At which biaxial strain in the (110) plane does InP (zinc blende) attain a density of 4.474 g/cm³, within a tolerance of 0.009 g/cm³? Calculations with GFN1-xTB in tblite are used to answer this. The set of admissible settings is restricted to -1.2, 0, +1.2 and +2.4 %.

At 0 %, the starting point, the calculation returns 4.540 g/cm³.

At this stage the result is too high. It is known that stretching a crystal usually lowers its density. The search therefore moves to +1.2 %, where the calculated value is 4.480 g/cm³.

This result is within the tolerance, and the search ends after two runs.